The question considered here is which of 10 crystals of space group P-4m2 has a minimum direct gap of 3.238 eV, within 0.100 eV. The minimum direct gap is calculated for one candidate at a time with HSE03 in VASP 6.6.1. The crystal structures had previously been relaxed with r2SCAN, and these calculations were made on the relaxed structures. The candidates, together with their known mean atomic mass, are as follows:

| candidate | mean atomic mass (u) |
|---|---|
| NbAlO4 | 31 |
| B2BiAs | 76 |
| ScNbO4 | 34 |
| GaAlN2 | 31 |
| In2AsP | 84 |
| GaInP2 | 62 |
| LuNbO4 | 55 |
| B2AsN | 28 |
| In2SbP | 96 |
| SiGe7 | 67 |

The choice follows a trend seen in earlier results for crystals of space group P-4m2, in which a higher mean atomic mass mostly goes with a smaller minimum direct gap.

1. The search begins with In2SbP. Its minimum direct gap is calculated to be 0.210 eV.
2. As the result falls short of the target, the next candidate should have a lower mean atomic mass. ScNbO4, with 34 u, gives 3.172 eV.

This crystal therefore meets the requirement, and the search ends.